We are looking for a crystal among 13 crystals of three elements whose shear modulus is 77.70 GPa, to within 3.00 GPa. Each candidate is calculated with PET-OMAD-S in UPET, one after the other.

Below are the values of volume per atom for all candidates, as obtained in earlier calculations.

| candidate | structure | volume per atom (Å³) |
|---|---|---|
| InCuSe2 | I-42d | 24.09 |
| ScInNi2 | Heusler | 14.78 |
| Zr3HfSi8 | Amm2 | 16.20 |
| Si3Ge4Pb | Pmm2 | 23.35 |
| AlIn2Sb3 | P3m1 | 32.66 |
| MgZn4Te5 | R3m | 29.00 |
| Ti3Si5C8 | P-4 | 11.35 |
| Sc3InC | Pm-3m | 18.25 |
| Ba2RuH6 | Fm-3m | 13.96 |
| Al3AsP2 | Imm2 | 21.22 |
| Ti5Pt3Si8 | Pm | 14.35 |
| ZrHf4N5 | Immm | 11.45 |
| AlGaH6 | Imma | 12.08 |

We let earlier results guide the search. For crystals of three elements, those with a larger volume per atom have mostly shown a lower shear modulus. A first run for ZrHf4N5 yields 153.77 GPa. The target lies lower, so we went to a crystal with a larger volume per atom: InCuSe2, at 24.09 Å³, which gives 19.99 GPa. A straight line through the last two results puts the target at a volume per atom of about 18.64 Å³. Of the remaining candidates, Sc3InC (18.25 Å³) comes nearest, and it gives 80.35 GPa. With this value inside the tolerance, the search is complete and this crystal is the answer.